# Screening crystals of two elements for a given shear modulus

Which of 8 crystals of two elements has a shear modulus of 23.2 GPa, within 0.8 GPa? To answer this, candidates are calculated one after another using BLYP+D3(BJ) in SIESTA 5.4.2. The candidates and their mean nearest-neighbour distance, as obtained in earlier calculations, are tabulated below.

| candidate | mean nearest-neighbour distance (Å) |
|---|---|
| Mg3Sb2 (P-3m1) | 2.8426 |
| MgTe (rock salt) | 2.9339 |
| Mg3As2 (P-3m1) | 2.6310 |
| ZnTe (P6_222) | 2.6681 |
| Mg3Bi2 (P-3m1) | 2.9261 |
| Mg2Si (antifluorite) | 2.7046 |
| HgTe (P3_221) | 2.8003 |
| Ba2Si (antifluorite) | 3.4405 |

Among crystals of two elements, a larger mean nearest-neighbour distance has mostly gone with a lower shear modulus in earlier results. This trend is used to choose which candidate to try. ZnTe is taken first, and its shear modulus is 32.5 GPa. With the value above the target, a candidate with a larger mean nearest-neighbour distance is needed, and Mg3Sb2 (2.8426 Å) gives 23.5 GPa. That matches the target of 23.2 GPa to within tolerance, so this crystal is the one sought, found after two runs.